We look for the share of Ni replaced by Cu at which FeNi3 (Cmmm) has a lattice parameter b of 6.9902 Å. A difference of 0.0020 Å is allowed. The runs use PBEsol in VASP. The choice is limited to 0, 4.17, 8.33 and 16.67 %. A run at a setting in between is not possible.

The first setting is 16.67 %. It gives 6.9625 Å.

The first run used the setting at one end of the range, and its result was too low. Only settings on one side remain. The next run uses 8.33 % and gives 6.9908 Å.

This is close enough to 6.9902 Å. The search ends after two runs.